### Mean nearest-neighbour distance of Fe2CoPd (P4/mmm) as a function of shear strain between [100] and [001]

For Fe2CoPd (P4/mmm), we look for the shear strain between [100] and [001] at which the mean nearest-neighbour distance equals 2.57 Å within a tolerance of 0.01 Å. The answer is found by running EAM calculations in LAMMPS at several settings. Calculations in this data set can be run only at 0, +1.5, +3 and +4.5 %, and no intermediate settings are available.

Starting at 0 %, the value obtained is 2.60 Å. The search began at one end of the settings, where the result turned out too high. Only one direction was left open after that, and the following run, at +1.5 %, gave 2.59 Å. According to a linear estimate based on the last two runs, the target is reached at about +4.5 %. The nearest available setting is +4.5 %, where the result is 2.55 Å. A linear estimate from the last two runs places the target near +3.0 %, so the next run is made at the nearest available setting, +3 %. It yields 2.57 Å. That result lies close enough to the target of 2.57 Å, and no further runs were needed.